Calculations with CHGNet 0.3.0, performed in the chgnet package, were used to establish at which pressure the volume per atom of SrSc2HfO6 (Imm2) came to 12.6 Å³ within a tolerance of 0.1 Å³. The calculations were restricted to 0, 4, 8 and 16 GPa, and no other settings were available.

The initial setting was 0 GPa, for which 13.0 Å³ was obtained.
The current value was too high, and because pressure lowers the volume per atom, the search turned to the side this implied. At 4 GPa the result was 12.6 Å³.
This value satisfied the tolerance set for the target, and the search finished after two runs in total.